### Adjusting share of Lu replaced by Sc to obtain a given density for LuMg (CsCl type)

At which share of Lu replaced by Sc does the density of LuMg (CsCl type) come to 5.429 g/cm³, within 0.200 g/cm³? I settle this with PET-OMAD-S calculations in UPET 0.3.1. The protocol allows runs at 0, 33.3, 66.7 and 100 % and at no other settings.

Run 1 is at 0 %. It gives 6.730 g/cm³.

I began at the extreme setting of the range. That result was above the target, which leaves only the settings on one side. With 66.7 % I get 4.003 g/cm³.

The linear estimate from the last two runs is about 32 %. The closest setting is 33.3 %. It gives 5.389 g/cm³.

This is within the tolerance, so I stop here.